## Matching a wanted minimum direct gap within a set of crystals that contain selenium

We search among 11 crystals that contain selenium for one with a minimum direct gap of 0.838 eV. A difference of 0.040 eV is allowed. Each candidate is calculated in turn with rev-vdW-DF2 in VASP 6.6.1. Earlier calculations give the mean nearest-neighbour distance of each candidate. The table below lists them.

```
candidate    structure  mean nearest-neighbour distance (Å)
Mo2SeS3           P3m1                                 2.45
PdSeO3          P2_1/m                                 1.81
Sc3SbTe4Se2         Pm                                 2.81
Ga2InTeSe2          Cm                                 2.56
HgSnSe2            R3m                                 2.71
HfSeS               Cm                                 2.58
WMo3Se2S6         Imm2                                 2.43
GePSe3            C2/m                                 2.35
TeSe2             C2/m                                 2.55
Sc2Ge2Se5        P-3m1                                 2.72
GeSb2Te3Se          Pm                                 2.93
```

For crystals that contain selenium, earlier results link mean nearest-neighbour distance and minimum direct gap. Where the mean nearest-neighbour distance is larger, the minimum direct gap is mostly smaller. This helps us pick candidates.

First we calculate Mo2SeS3. Its minimum direct gap is 1.281 eV.

This lies above the target. So we move to a larger mean nearest-neighbour distance. Sc2Ge2Se5 has 2.72 Å and gives 0.777 eV.

Linear estimate puts the mean nearest-neighbour distance at about 2.69 Å, so HgSnSe2 (2.71 Å) is next. It gives 0.408 eV.

The rule of thumb did not work for HgSnSe2. Its result lies further from the target. The mean nearest-neighbour distance is only part of the story. We go on. Being too low, the result pointed to a crystal with a smaller mean nearest-neighbour distance. That was TeSe2, at 2.55 Å, with a result of 0.825 eV.

This is the crystal we want. It took four runs to find it.